**Finding a crystal with a set band gap among crystals that contain phosphorus**

The task is to find, among 8 crystals that contain phosphorus, one whose band gap is 1.85 eV, within 0.06 eV. Candidates are calculated one after another with G0W0@PBE in VASP. All structures used here come from a prior relaxation with LDA. For each candidate, the mean atomic mass is known in advance:

| candidate | structure | mean atomic mass (u) |
|---|---|---|
| In4AsP3 | Pmm2 | 78.4 |
| In3AsP2 | P3m1 | 80.2 |
| GaAlP2 | P3m1 | 39.7 |
| Al3AsP2 | P3m1 | 36.3 |
| Ga3AsP2 | P3m1 | 57.7 |
| GaAlP2 | Pmc2_1 | 39.7 |
| InPS4 | I-4 | 45.7 |
| ScPS4 | I-4 | 34.0 |

For crystals that contain phosphorus, earlier results show that the band gap is mostly smaller where the mean atomic mass is higher. We let this guide the search.

We start with GaAlP2 (P3m1). Its band gap comes out as 2.29 eV. That result is too high, so a crystal with a higher mean atomic mass comes next: Ga3AsP2, whose mean atomic mass is 57.7 u. It gives 1.85 eV. This is the crystal we were looking for, so the search ends here.